## Density of YNiSb (half-Heusler) as a function of strain along [001] under uniaxial stress

This section finds the strain along [001] under uniaxial stress giving YNiSb (half-Heusler) a density of 6.84 g/cm³, within 0.01 g/cm³, using PET-OMat-S calculations in UPET. Calculations are available only at -1.5, 0, +1.5 and +3 %.

A first calculation at -1.5 % gives 7.04 g/cm³. +1.5 % is chosen next. The value so far is too high, and stretching a crystal usually lowers its density. The run with +1.5 % gives 6.91 g/cm³. A straight line through the last two runs reaches the target at about +3.1 %. The nearest available setting is +3 %, which gives 6.84 g/cm³. The result matches 6.84 g/cm³ within the tolerance. The search ends after three runs.